# Finding the share of S replaced by Te at which PbS (rock salt) reaches a target lattice parameter a

Which share of S replaced by Te gives PbS (rock salt) a lattice parameter a of 5.9648 Å, within 0.0300 Å? Runs with r2SCAN in VASP are carried out until this is settled. The setup permits calculations at 0, 25, 50, 75 and 100 %, and no other values can be chosen.

Starting at 75 %, the value comes out as 6.4074 Å. This lies above the target. A second run at 50 % is needed to establish the direction, and it gives 6.2778 Å. Since the previous step did not go far enough, the search continues at 25 %, with the result 6.1303 Å. The value moved toward the target without reaching it. Continuing in the same direction, 0 % gives 5.9617 Å. The result falls within the tolerance, and the search stops after four runs.